Target: a surface energy of 0.690 J/m², within 0.060 J/m², among 9 films with (111) faces. Each candidate is calculated in turn with MACE-MPA-0 in MACE. The candidates and their mean nearest-neighbour distance, taken from earlier calculations:

| candidate | crystal structure | film | mean nearest-neighbour distance (Å) |
|---|---|---|---|
| PtSn2(111) | fluorite | 3.7 Å | 2.828 |
| LiAl3(111) | Cu3Au type | 9.3 Å | 2.802 |
| TiNi3(111) | Cu3Au type | 8.2 Å | 2.494 |
| Ni2Si(111) | antifluorite | 9.1 Å | 2.266 |
| La3Ga(111) | Cu3Au type | 5.7 Å | 3.122 |
| Mg2Ge(111) | antifluorite | 11.0 Å | 2.734 |
| Ni(111) | fcc | 4.0 Å | 2.449 |
| Mg3Cd(111) | Cu3Au type | 5.1 Å | 3.146 |
| AlFe3(111) | Cu3Au type | 8.3 Å | 2.502 |

Previous results for films with (111) faces indicate that a larger mean nearest-neighbour distance mostly comes with a lower surface energy. Candidates were chosen with this in mind.

For PtSn2(111), taken first, the surface energy is 0.518 J/m².

To bring the result up, LiAl3(111) is calculated next, with a smaller mean nearest-neighbour distance of 2.802 Å. It gives 0.617 J/m².

The result is too low, so a crystal with a smaller mean nearest-neighbour distance is taken next: AlFe3(111), with 2.502 Å. It gives 1.961 J/m².

Linear estimate: a mean nearest-neighbour distance of about 2.786 Å. Nearest remaining candidate: Mg2Ge(111), at 2.734 Å. Result: 0.664 J/m².

This crystal matches the target, so the search is stopped. Total: four runs.